Finding the biaxial strain in the (0001) plane that gives NaS (P6_3/mmc) the volume per atom we want

Our goal here is a volume per atom of 21.53 Å³ for NaS (P6_3/mmc), within 0.03 Å³. We vary the biaxial strain in the (0001) plane and calculate each setting with PBEsol in ABINIT. The runs are limited to -0.5, 0, +0.5 and +1 %, and nothing in between.

At +1 %, our first calculation gives 22.03 Å³. Right now we are too high. Here the physics helps: stretching a crystal usually gives it more volume. That points us to 0 %, which gives 21.69 Å³. The linear estimate from the last two runs puts the target at about -0.47 %. So we go to -0.5 %, the nearest setting we have, which gives 21.52 Å³. This one lands close enough to 21.53 Å³, inside the tolerance, and the search ends.